### Choosing among crystals that contain indium by formation energy

Which of 12 crystals that contain indium has a formation energy of -0.460 eV/atom, to within 0.090 eV/atom? The formation energy is calculated for one candidate at a time, with MACE-MPA-0 in MACE 0.3.16.

Earlier calculations give the mean nearest-neighbour distance of each candidate, as listed in the table below.

```
candidate      structure  mean nearest-neighbour distance (Å)
TaInB4              Pmmm                                2.032
LiIn4Cu             I422                                2.848
InNi2As           Pmn2_1                                2.450
Th2InH4           I4/mcm                                2.261
Ga2In4As5P            Cm                                2.532
InAgO               Cmme                                2.173
ScInSiGeO7            P1                                1.769
In3Te2S           I4/mmm                                2.929
ScAlGa2In4O12         P1                                1.962
In3Ni3Sn2           Pmm2                                2.551
InNi2AuSb           P3m1                                2.615
Al5In2              R-3m                                2.878
```

Among crystals that contain indium, a larger mean nearest-neighbour distance has mostly gone with a higher formation energy in earlier results. This helps us decide which candidate to try. Our first candidate, In3Te2S, gives -0.322 eV/atom. Too high. A smaller mean nearest-neighbour distance should help, so Al5In2 is next, with a mean nearest-neighbour distance of 2.878 Å. It gives 0.138 eV/atom. Contrary to the rule of thumb, Al5In2 takes us further from the target. Clearly the mean nearest-neighbour distance does not decide everything, but we carry on. Since the value is too high, we try InNi2AuSb, whose mean nearest-neighbour distance is smaller at 2.615 Å. The result is -0.165 eV/atom. A linear estimate from the last two results suggests a mean nearest-neighbour distance of about 2.359 Å. Among those left, InNi2As is nearest, with 2.450 Å. Its result is -0.223 eV/atom. A straight line through the last two results puts the target at a mean nearest-neighbour distance of about 1.776 Å. Of the remaining candidates, ScInSiGeO7 comes nearest (1.769 Å), and it gives -2.548 eV/atom. The last two results, joined by a straight line, point to a mean nearest-neighbour distance near 2.381 Å. We therefore try Th2InH4 (2.261 Å), the nearest remaining candidate, and obtain -0.518 eV/atom. As this falls within the tolerance, the search ends with this crystal, after six runs in total.